Setting the lattice parameter c of TiWO5 (I4mm) by varying the pressure

Using PBE in VASP 6.6.1, we search for the pressure at which the lattice parameter c of TiWO5 (I4mm) equals 9.011 Å, give or take 0.080 Å. Calculations are available only at 0, 5, 10 and 20 GPa, so the answer has to be one of these settings.

Starting at 20 GPa, we find 7.757 Å. With the value too low, the relevant fact is that pressure usually shortens the lattice parameters. Accordingly the next run uses 5 GPa, giving 9.030 Å. This is within the tolerance, so the search ends here.